Search over the pressure for a target minimum optical phonon frequency in As2H2C9S2Cl2 (P-1)

For As2H2C9S2Cl2 (P-1), the pressure required for a minimum optical phonon frequency of 44.5 cm⁻¹ within 0.7 cm⁻¹ is located by successive rVV10 runs in the unnamed code. Calculations are available only at the following settings: 0, 0.5, 1 and 2 GPa.

An initial run at 0 GPa gives 30.7 cm⁻¹.

With the first result, obtained at the end of the range, lying below the target, the remaining candidates all lie on one side. 1 GPa follows and yields 38.8 cm⁻¹.

A linear fit to the two most recent results places the target near 1.70 GPa. At 2 GPa, the nearest setting available, the result is 45.0 cm⁻¹.

As this is within tolerance of the target value, no further runs are needed.